Aim of this experiment: find the biaxial strain in the (0001) plane that brings the maximum zone-centre phonon frequency without LO shift of CaH2O2 (P-3m1) to 3717.05 cm⁻¹ (tolerance 0.50 cm⁻¹). Method: PBE+D3(BJ), as implemented in VASP. The runs can only be carried out at the following settings: 0, +1.5, +3 and +4.5 %.

The first run, at 0 %, gives 3719.50 cm⁻¹. The first run used a setting at one end of the available range, and its result came out too high. Only settings on one side are left to try, so the next run uses +3 %. It gives 3713.86 cm⁻¹. A straight line through the last two runs reaches the target at about +1.3 %. The nearest available setting is +1.5 %, which gives 3716.88 cm⁻¹. With this, the target of 3717.05 cm⁻¹ is met within the tolerance, and the search stops.